At what share of O replaced by F does the lattice parameter a of Ba2PbO4 (I4/mmm) come to 4.4154 Å, within 0.0050 Å? Calculations with MACE-MPA-0 in MACE will settle this. The calculations are limited to a fixed set of settings, namely 0, 5, 12.5 and 25 %, and no values in between are available.

The first run, at 12.5 %, gives 4.4359 Å. The value is above the target. With a single point the direction is not yet known, so a second run follows at 0 %. It gives 4.3938 Å. From a linear estimate based on the last two runs, the target should lie near 6.4 %. The run at 5 %, as close as the settings allow, gives 4.4121 Å. The result is close enough to the target of 4.4154 Å, and no further runs are needed.